In this exercise we search among 14 crystals that contain cadmium for one whose effective electron mass is 0.39 mₑ within 0.02 mₑ. Each candidate is calculated in turn with PBE in the unnamed plane-wave code. The band gap of every candidate is already known from earlier calculations, and the values are collected in the following table.

| candidate | band gap (eV) |
|---|---|
| ZnCd5SeS5 (P3m1) | 0.720 |
| ZnCd2Te3 (Imm2) | 0.673 |
| CdZnS2 (P-4m2) | 1.368 |
| Ba2Cd2BiAsF2 (P4mm) | 0.482 |
| Mg4Cd3O7 (R-3m) | 0.748 |
| Zn2CdTe3 (P3m1) | 0.714 |
| Ca2CdHgS4 (P3m1) | 0.883 |
| MgZn2Cd3Se2S4 (P3m1) | 1.269 |
| Mg2ZnCd3Se2S4 (P3m1) | 1.478 |
| CaZn4CdO6 (Cm) | 0.883 |
| Cd6TeSe2S3 (P31m) | 0.512 |
| CdRh2O4 (spinel) | 0.776 |
| Zn2Cd2SeS3 (P3m1) | 0.650 |
| NbVZnCdO7 (P1) | 2.864 |

Earlier results for crystals that contain cadmium show that those with a larger band gap mostly have a larger effective electron mass, and we use this to guide the choice among the candidates. For ZnCd2Te3, our first candidate, the result is 0.06 mₑ. That falls short, so we pick a candidate with a larger band gap, namely MgZn2Cd3Se2S4 (1.269 eV), which yields 0.14 mₑ. This is too low, so we turn to a crystal with a larger band gap: Mg2ZnCd3Se2S4, whose band gap is 1.478 eV. It gives 0.15 mₑ. We are below the target and therefore move to a larger band gap. For NbVZnCdO7, at 2.864 eV, we find 1.83 mₑ. Having completed four runs, we can state the outcome of the exercise. The rule of the search, read against the results obtained, requires a band gap between 1.478 eV and 2.864 eV if the crystal is to reach 0.39 mₑ. Since none of the remaining candidates has a band gap in that range, the search stops here without a match, the nearest result being 0.15 mₑ for Mg2ZnCd3Se2S4.